**Finding the biaxial strain in the (001) plane that gives BaTiO3 (P4mm) a chosen minimum direct gap**

For BaTiO3 (P4mm), which biaxial strain in the (001) plane gives a minimum direct gap of 3.974 eV, within 0.030 eV? We answer this with calculations in Quantum ESPRESSO 7.5, using HSE06. The crystal structures had been relaxed beforehand with another method, PBEsol. Only the settings -2, -1, 0, +1 and +2 % are available for calculation.

Starting at 0 %, we obtain 3.647 eV. The result falls short of the target, but it does not tell us which way to go. A second run at −2 % gives 3.963 eV. Since this is close enough to 3.974 eV, the search ends at this point.